**Target density search across crystals of three elements**

This search covers 8 crystals of three elements. The aim is a density of 3.065 g/cm³, within 0.200 g/cm³, calculated with HSE06 in VASP, one crystal after another.

The table below gives the mean atomic mass, known in advance, for each candidate.

| candidate | structure | mean atomic mass (u) |
|---|---|---|
| HfCdO3 | R-3 | 67.8 |
| SrGeO3 | cubic perovskite | 41.6 |
| AlAuTe2 | I-42d | 119.8 |
| GaBiO3 | Cm | 65.3 |
| LiVO3 | R-3 | 21.2 |
| NaScS2 | R-3m | 33.0 |
| Li4NF | R-3m | 10.1 |
| Al3InN4 | P3m1 | 31.5 |

Earlier results for crystals of three elements show that those with a higher mean atomic mass mostly have a higher density. This guides the choice of candidates.

First candidate: HfCdO3. Its density comes out at 8.568 g/cm³.

Too high. We pick Li4NF with a lower mean atomic mass of 10.1 u and obtain 1.705 g/cm³.

Linear estimate: a mean atomic mass of about 21.5 u. Nearest remaining candidate: LiVO3 (21.2 u). Result: 3.630 g/cm³.

End of search: three runs give no match. Going by the rule and the results, the wanted crystal needs a mean atomic mass from 10.1 u to 21.2 u. The remaining candidates all lie outside that window, and LiVO3 comes closest with 3.630 g/cm³.